I wanted to find the share of Zn replaced by Mg at which the bulk modulus of Zn4CdO5 (Cm) reaches 109.6 GPa, within 0.6 GPa, using SevenNet-0 calculations in SevenNet. Calculations can be carried out at 0, 25, 50, 75 and 100 % and at no other setting.

I began with a run at 50 %, which gave 113.8 GPa. With the value too high and only one run done, I chose 75 % as a probe. It gave 110.8 GPa. The last step went the right way but not far enough, so I ran 100 % next. It gave 107.8 GPa. This search stops without a setting that meets the tolerance. The target of 109.6 GPa falls between the results of the adjacent settings 75 % and 100 %, and neither is close enough. The best available is 75 %, which gave 110.8 GPa. A linear estimate between them places the target at about 85 %.